Task: find the pressure that gave BaSi2 (P6/mmm) a maximum zone-centre phonon frequency without LO shift of 257 cm⁻¹, to within 1 cm⁻¹. The calculations were done with SevenNet-0 in SevenNet 0.13.0. Only 0, 0.5, 1, 1.5 and 2 GPa were open to calculation, so the answer had to be chosen from among these values.

Starting at 0 GPa, we found 252 cm⁻¹.

With the first run at the end of the available range and its result too low, every remaining candidate lay on one side. We took 1 GPa next and obtained 257 cm⁻¹.

The value was within the tolerance of the target, which ended the search.